## Searching among crystals of two elements for a given Debye temperature

To find which of 10 crystals of two elements has a Debye temperature of 640.31 K within 20.00 K, candidates are calculated one at a time with MACE-MPA-0 in MACE. The table below lists the mean nearest-neighbour distance of every candidate, taken from earlier calculations.

| candidate | structure | mean nearest-neighbour distance (Å) |
|---|---|---|
| Al2Ir | P-62m | 2.58 |
| EuS | rock salt | 2.93 |
| Si7Ge | P-43m | 2.38 |
| NbSe | NiAs type | 2.64 |
| AgPb3 | Cu3Au type | 3.42 |
| ScN | P6_3/mmc | 2.15 |
| Co2Ir | CdI2 type | 2.51 |
| HgS | rock salt | 2.80 |
| Si7C5 | P3m1 | 1.86 |
| W6Mo | R-3 | 2.75 |

Among crystals of two elements, a larger mean nearest-neighbour distance has mostly gone with a lower Debye temperature in earlier results, and the search uses this as a guide.

The first candidate is EuS, with a Debye temperature of 278.28 K. Since the value is too low, the search turns to a smaller mean nearest-neighbour distance, choosing ScN (2.15 Å). It gives 646.61 K. That matches the target of 640.31 K, and the search stops with this crystal.